### Fe3Co2Ni (Cmmm): net spin moment per atom controlled by strain along [100] under uniaxial stress

For Fe3Co2Ni (Cmmm), the strain along [100] under uniaxial stress is sought at which the net spin moment per atom comes to 1.984 μB (within 0.004 μB). The runs use PBEsol in VASP 6.6.1. Runs are possible only at the following settings: -3, -1.5, 0, +1.5 and +3 %.

The search starts at 0 %, which gives 2.006 μB.

Too high. With one run the direction is unknown, so a second run is made at +3 %. It gives 2.039 μB.

By a straight line through the last two points, the target lies at about -2.0 %. -1.5 % is nearest and gives 1.986 μB.

This matches the target of 1.984 μB within the tolerance, so the search ends after three runs.